### Determination of the biaxial strain in the (111) plane at which GaIn4CuS8 (F-43m) attains a target strain normal to the plane

The biaxial strain in the (111) plane at which the strain normal to the plane of GaIn4CuS8 (F-43m) reaches 1.00 %, within 0.10 %, was sought by calculations at the PBE level with VASP. For this search, computations are limited to the settings -2, -1, +1 and +2 %.

The first run, at +2 %, gave −1.38 %.

So far the result is too low. It is known that a crystal that is stretched in a plane usually gets thinner across it. Accordingly, +1 % is chosen as the next setting, and −0.70 % is obtained.

The previous change proved too small. Proceeding in the same direction, a run at −1 % was carried out and yielded 0.72 %.

As the last step fell short in the correct direction, the next run was performed at −2 %. It gave 1.45 %.

Between −2 % and −1 %, which are neighbours among the available settings, the target of 1.00 % is passed, but neither of their results falls within the tolerance. The result closest to the target is that of −1 %, with 0.72 %. By a straight line between the two results, the target would be reached at about −1.4 %.